Finding the share of Ga replaced by Al at which GaSb (zinc blende) reaches a wanted volume per atom

Question: for which share of Ga replaced by Al is the volume per atom of GaSb (zinc blende) equal to 30.139 Å³, within 0.010 Å³? I settle it with calculations at the PET-OMat-S level in UPET 0.3.1. Only the following settings can be computed: 0, 25, 50, 75 and 100 %.

The first run, at 0 %, gives 30.016 Å³. Starting from the extreme setting gave a value that is too low, so I move inward to 50 %. The result is 30.145 Å³. With this I have met the target of 30.139 Å³ after two runs.